Finding the biaxial strain in the (001) plane that gives Zn3SbP (Pmm2) a chosen density

The question is which biaxial strain in the (001) plane brings the density of Zn3SbP (Pmm2) to 5.71 g/cm³, within 0.01 g/cm³. Calculations with LDA in SIESTA 5.4.2 answer it. The set of possible settings is limited to -2.4, -1.2, 0, +1.2 and +2.4 %.

At 0 %, the first result is 5.77 g/cm³. So far the result is too high. Since stretching a crystal usually lowers its density, the next setting is +2.4 %. It gave 5.65 g/cm³. Fitting a straight line to the last two points puts the target at about +1.2 %. The run at +1.2 %, the nearest option, gives 5.71 g/cm³. This is within the tolerance. The search ends.

The runs are collected below. They are listed in the order they were carried out.

```
strain (%)  density (g/cm³)
0                      5.77
2.4                    5.65
1.2                    5.71
```